This search looks for the pressure that gives MoSeS (Cm) a density of 6.35 g/cm³, within 0.01 g/cm³. All runs use PBE+D3(BJ) in the unnamed code. The available settings are 0, 0.5, 1, 1.5 and 2 GPa, and no others can be run.

Starting at 0 GPa, we get 6.18 g/cm³. So far the result is too low. The physics helps here: pressure raises the density. Following that, we go to 0.5 GPa, which gives 6.24 g/cm³.

A straight line through the last two runs reaches the target at about 1.42 GPa. The nearest available setting is 1.5 GPa, which gives 6.35 g/cm³. That lands within the tolerance, so we are done after three runs.